Calculations with PBEsol, run in VASP, were set up to find the biaxial strain in the (001) plane at which the density of CrPdO2 (C2/m) reached 7.225 g/cm³, give or take 0.020 g/cm³. Only a fixed set of settings was available for the simulations: -1, 0, +1 and +2 %.

At 0 %, the starting point, the result was 7.324 g/cm³. With the current value too high, the search drew on a basic fact: stretching a crystal usually lowers its density. Following it, the next run was made at +1 % and gave 7.221 g/cm³. With that, the target of 7.225 g/cm³ was met, and the search stopped.